# Finding the biaxial strain in the (001) plane at which AlGaPN (Cm) reaches a target band gap

To find the biaxial strain in the (001) plane at which the band gap of AlGaPN (Cm) is 0.594 eV, within 0.020 eV, I ran a series of calculations with r2SCAN in VASP. The settings open to us are -1.6, -0.8, 0, +0.8 and +1.6 %, and no other values can be run.

To begin with I tried +0.8 %, which gave 0.519 eV. Since the result was too low and one point alone gives no direction, I added a run at 0 %, which came out at 0.427 eV.

From a linear estimate based on the last two runs, the target should lie near +1.45 %, so I went to the nearest available setting, +1.6 %, and got 0.608 eV. Since this lies within the tolerance, the search was complete after three runs.

The runs I mentioned are gathered in the following table, in the same order as I ran them.

| strain (%) | band gap (eV) |
|---|---|
| 0.8 | 0.519 |
| 0 | 0.427 |
| 1.6 | 0.608 |